**Locating the share of Pd replaced by Ir at which Pd (fcc) attains a given volume per atom**

This section reports on a search for the share of Pd replaced by Ir at which Pd (fcc) attains a volume per atom of 15.123 Å³, with a tolerance of 0.070 Å³. All runs use PET-OMat-S in UPET 0.3.1. It should be noted that results can be obtained only at 0, 25, 50, 75 and 100 %.

The initial run was made at 50 % and produced 14.777 Å³.

The result lies below the target. Since one run alone does not indicate the direction of change, a further calculation was performed at 100 %. It gave 14.515 Å³.

The last step went in the wrong direction, so the next run was made on the other side, at 0 %. It gave 15.328 Å³.

A straight line through the last two runs reaches the target at about 25 %. The nearest available setting is 25 %, which gave 14.979 Å³.

Although the target of 15.123 Å³ lies between the results of the neighbouring settings 0 % and 25 %, neither result is within the tolerance, and the search concludes here. The closest is 25 %, with 14.979 Å³. A linear estimate between the two results puts the target near 15 %.

The table below gives the complete record of runs, arranged in the order in which they were made.

```
share replaced (%)  volume per atom (Å³)
50                                14.777
100                               14.515
0                                 15.328
25                                14.979
```